This entry looks for a formation energy of −1.587 eV/atom, to within 0.080 eV/atom, among 12 crystals that contain tin, calculating one candidate at a time with SevenNet-l3i5 in SevenNet 0.13.0. The table below collects the volume per atom of each candidate, known from previous calculations.

\begin{tabular}{lrr}
\hline
candidate & structure & volume per atom (Å³) \\
\hline
CoAg4PdSn2 & Pm & 17.7 \\
NbSnPb2O6 & P4/mmm & 14.0 \\
CuSnO2 & P4/nmm & 16.5 \\
Zr5AuSn3 & P6\_3/mcm & 22.2 \\
Si6GeSn5 & P31m & 27.3 \\
CdCu2SnS4 & I-42m & 21.8 \\
Cu6AuSn & P4/mmm & 13.9 \\
GeSnO4 & I4\_1md & 11.2 \\
Au12Sn3Sb & Fmm2 & 20.0 \\
CeSnO4 & I4\_1/amd & 15.5 \\
In4Si2GeSnO14 & Cm & 13.3 \\
Cd2Sn2C3 & R3m & 17.0 \\
\hline
\end{tabular}

For crystals that contain tin, past results show a larger volume per atom usually together with a higher formation energy. Candidates are picked accordingly. The search starts with CdCu2SnS4, whose formation energy comes out at −0.422 eV/atom. The result lies above the target, so the search moves to a smaller volume per atom. CuSnO2, at 16.5 Å³, gives −0.886 eV/atom. Above target, so the next pick is In4Si2GeSnO14, whose volume per atom, 13.3 Å³, is smaller. Result: −1.890 eV/atom. The linear estimate from the last two results is a volume per atom of about 14.3 Å³. Of the crystals left, NbSnPb2O6, at 14.0 Å³, is nearest, and it gives −1.641 eV/atom. That matches the target within tolerance, and the search ends with this crystal.